**Screening crystals that contain manganese for a chosen formation energy**

Here 11 crystals that contain manganese are screened for a formation energy of -0.3351 eV/atom, with a tolerance of 0.0400 eV/atom, by calculating one candidate after the other with PBEsol in GPAW. The mean atomic mass is already known for every candidate and is listed below.

| candidate | mean atomic mass (u) |
|---|---|
| VMnAsP (P3m1) | 52.94 |
| V2Mn3Ga2Co (R3m) | 58.13 |
| CaMnBi2 (P4/nmm) | 128.24 |
| MnTlF4 (P-43m) | 55.88 |
| MnIn2CdCl6 (R3) | 60.97 |
| MnCr2CoGe2 (P3m1) | 60.52 |
| MnAg3 (P4/mmm) | 94.64 |
| Mn3Cu3Sn2 (P4mm) | 74.11 |
| MnAl4Co2Ni (Cmmm) | 42.43 |
| Mn2GaCo4Si (P4/mmm) | 55.43 |
| Mn3Al6CoCu2 (P4/mmm) | 42.73 |

For crystals that contain manganese, earlier results show that the formation energy is mostly higher where the mean atomic mass is higher, so the search follows that trend. For the first candidate, MnAg3, the calculated formation energy is 0.2275 eV/atom. That is too high, so the next candidate should have a mean atomic mass that is lower: Mn3Cu3Sn2, with 74.11 u. It gives 0.1073 eV/atom. Being too high, this calls for a candidate with a mean atomic mass that is lower. Mn2GaCo4Si, at 55.43 u, gives -0.3560 eV/atom. This crystal fits the requirement, so no further candidates need to be checked.